Progress on screening crystals of space group R3m that contain sulfur by minimum direct gap

The aim here is to find, among 11 crystals of space group R3m that contain sulfur, one with a minimum direct gap of 1.07 eV to within 0.08 eV. Each candidate gets its own r2SCAN+D4 calculation in the unnamed code, one after the other. Here is the mean nearest-neighbour distance of every candidate, as found in earlier calculations.

| candidate | mean nearest-neighbour distance (Å) |
|---|---|
| Sb2TeSeS | 2.823 |
| AgSbSeS | 2.776 |
| In2SeS | 2.585 |
| ZnS | 2.325 |
| CdHgS2 | 2.542 |
| InS | 2.523 |
| Mg5SeS4 | 2.453 |
| Zn5SeS4 | 2.333 |
| Cd5SeS4 | 2.544 |
| Zn2Cd2SeS3 | 2.425 |
| Bi2TeSeS | 2.893 |

We lean on earlier results for crystals of space group R3m that contain sulfur, in which a larger mean nearest-neighbour distance mostly goes together with a smaller minimum direct gap.

The search opens with Zn2Cd2SeS3. Its minimum direct gap is 1.65 eV. The result is above the target, so the next pick has a larger mean nearest-neighbour distance. That is Cd5SeS4, with 2.544 Å, and it gives 1.21 eV. Going by a linear estimate from the last two results, the target lies at a mean nearest-neighbour distance of about 2.582 Å. The best match left is In2SeS at 2.585 Å, giving 1.03 eV. That matches the target of 1.07 eV, so this crystal is our answer and the search is done.